Runs with PBE in CP2K were used to locate the share of Ni replaced by Al at which the mean nearest-neighbour distance of Ni (fcc) equals 2.5225 Å to within 0.0100 Å. Only 0, 25, 75 and 100 % are available as settings for the runs.

The first run, at 100 %, gives 2.8536 Å. The first result, taken at the outermost setting, exceeded the target. The search can only move one way from there, so 25 % followed, giving 2.5256 Å. With this result inside the tolerance, the search is complete after two runs.